**Finding the share of Zn replaced by Mg that gives ZnO (wurtzite) a target heat capacity at 300 K**

The target is a heat capacity at 300 K of 20.1 J/(K·mol of atoms) for ZnO (wurtzite), within 0.1 J/(K·mol of atoms). We calculate with PBEsol in VASP to locate the share of Zn replaced by Mg that gives it. Runs are available at 0, 25, 50, 75 and 100 % and at no other setting.

The search begins at 75 %, which gives 18.8 J/(K·mol of atoms).
Too low so far. Lacking a direction from a single run, we calculate at 25 % and obtain 19.7 J/(K·mol of atoms).
The last two runs define a straight line that hits the target at about 3 %. We calculate at the nearest available setting, 0 %, which gives 20.1 J/(K·mol of atoms).
The value is close enough to the target, so the search concludes after three runs.